The question is this. At which biaxial strain in the plane normal to [001] does the energy above the undeformed crystal of ScAl3 (Cu3Au type) reach 14 meV/atom, within 1 meV/atom? Calculations with LDA in the unnamed code will answer it. Calculations are available only at the following settings: -3, -2.4, -1.8, -1.2 and -0.6 %.

We begin at -1.8 %. The result is 8 meV/atom. The current value is too low. We recall that the energy rises as the crystal is deformed further. This points to -3 % as the next setting, and the calculation gives 23 meV/atom. The target lies between the results at -3 % and -1.8 %. The next run is therefore at -2.4 %, between the two. It gives 14 meV/atom. The target of 14 meV/atom is thus met. The search required three runs.